Using PBEsol in GPAW, we search for the biaxial strain in the (001) plane at which the mean nearest-neighbour distance of CuBSe2 (I-42d) equals 2.1516 Å within 0.0010 Å. The settings you can choose from are -4.5, -3, -1.5 and 0 %, and nothing in between can be run.

The calculation at -3 % comes out at 2.1329 Å.

At this point the result is too low, and stretching a crystal usually moves its atoms apart. The search therefore continues with 0 %, which yields 2.1515 Å. That is close enough to the target of 2.1516 Å, and we stop after two runs.